**Finding the share of Nb replaced by W that gives Nb (bcc) a chosen mean nearest-neighbour distance**

Target: a mean nearest-neighbour distance of 2.7781 Å ± 0.0050 Å for Nb (bcc). Setting varied: share of Nb replaced by W. Method: PBEsol, run in VASP. Runs are possible only at the following settings: 0, 25, 50, 75 and 100 %.

The search starts at 0 %, which gives 2.8312 Å. With the first run at the edge of the range already too high, the remaining candidates all lie on one side. The next is 25 %, with 2.7995 Å. A straight line through the last two runs reaches the target at about 42 %. The nearest available setting is 50 %, which gives 2.7763 Å. The target 2.7781 Å is met within the tolerance, and the search ends.

The runs above, listed in the order in which they were carried out:

| share replaced (%) | mean nearest-neighbour distance (Å) |
|---|---|
| 0 | 2.8312 |
| 25 | 2.7995 |
| 50 | 2.7763 |